# Transverse strain of B (R-3m) as a function of strain along [1-100] under uniaxial stress

The strain along [1-100] under uniaxial stress is varied until the calculated transverse strain of B (R-3m) comes within 0.050 % of -0.190 %. All runs use PBEsol in VASP. The setting can take only the values -3, -1.5, +1.5 and +3 %, and no others are available for calculation.

The initial run is made at +3 % and gives -0.370 %.

At this stage the result was too low. It is known that a crystal that is stretched in one direction usually shrinks across it. Accordingly, the search moved to -1.5 %, where the calculated value was 0.255 %.

A straight line through the last two runs reaches the target at about +1.7 %. The nearest available setting, +1.5 %, gives -0.203 %.

As this is within the tolerance of the target value, no further runs were made. The search required three runs.